We want the mean nearest-neighbour distance of Al3B2AsN6 (P3m1) to be 1.730 Å, give or take 0.001 Å. The setting we change is the pressure. Each run is a rev-vdW-DF2 calculation in VASP. The calculations can be done at 0, 1.5, 3 and 6 GPa. No other settings are available.

At 0 GPa, the first run gives 1.738 Å. With the value too high, we look to what we know: pressure usually brings the atoms closer together. This points to 3 GPa, which gives 1.730 Å. Good, that is within the tolerance. No more runs are needed.